The task is set for ScGa2Mo (Pmm2). At which biaxial strain in the (001) plane does its volume per atom come to 17.1 Å³, within 0.1 Å³? Calculations with PBEsol in GPAW are used to answer this. The runs are limited to -1, 0, +1 and +2 %.

The search is started at 0 %. The result is 16.7 Å³.

+2 % is chosen next. The reason is that the current value is too low and stretching a crystal usually gives it more volume. The run at +2 % gives 17.1 Å³.

The target of 17.1 Å³ is therefore reached within the tolerance. The search stops here.